**The Young's modulus of crystals that contain gallium and the search for a prescribed value**

The aim is to identify, among 10 crystals that contain gallium, one with a Young's modulus of 48.7 GPa within 10.0 GPa. The candidates are calculated one after the other with PET-OMat-S in UPET 0.3.1. Earlier calculations provide the mean nearest-neighbour distance for every candidate. These values are collected in the following table.

```
candidate    structure  mean nearest-neighbour distance (Å)
Y2GaRe4GeC2       Amm2                               2.2275
Y2Al3Ga3N8          Pm                               1.9645
ScAl2GaN4           Cm                               1.9346
Ga4SbAs2P         Amm2                               2.4639
YAl2GaN4          P3m1                               1.9624
ScGaN2          P4/mmm                               2.2065
Ga2FeSe4         I-42m                               2.4428
Ru3GaC           Pm-3m                               2.1759
SrZnGaPt           R3m                               2.7386
Ga2InSbAs2       I-4m2                               2.5827
```

The choice is guided by a trend seen in earlier results for crystals that contain gallium: among them, a larger mean nearest-neighbour distance mostly goes with a lower Young's modulus.

As the first candidate, Y2Al3Ga3N8 is taken. Its Young's modulus comes out as 177.9 GPa. This result is too high, so a crystal with a larger mean nearest-neighbour distance is taken next: Y2GaRe4GeC2, with a mean nearest-neighbour distance of 2.2275 Å. It gives 164.4 GPa. Since the value exceeds the target, a candidate with a larger mean nearest-neighbour distance is chosen, namely Ga2InSbAs2 (2.5827 Å). The calculation yields 72.4 GPa. A straight line through the last two results places the target at a mean nearest-neighbour distance of about 2.6742 Å. Of the candidates left, SrZnGaPt comes nearest, with 2.7386 Å, and it gives 57.5 GPa. Since this value lies within the tolerance, the crystal is identified as the one that was sought, four runs having been made in all.